The target is a mean nearest-neighbour distance of 2.3471 Å for MgBe2As2 (P-3m1), with a tolerance of 0.0030 Å. The thickness of a film with (11-20) faces is varied, and each setting is calculated with r2SCAN in the unnamed code. Only the values 3.8, 7.5, 11.3 and 15.1 Å can be sampled in the calculations.

The starting point is 7.5 Å. It gives 2.3179 Å. The value is too low. With one run, the direction is not yet known. A second run at 11.3 Å gives 2.3373 Å.

The value moved toward the target but did not reach it. The next run goes further, to 15.1 Å. It gives 2.3481 Å. This meets the target of 2.3471 Å within the tolerance. The search ends.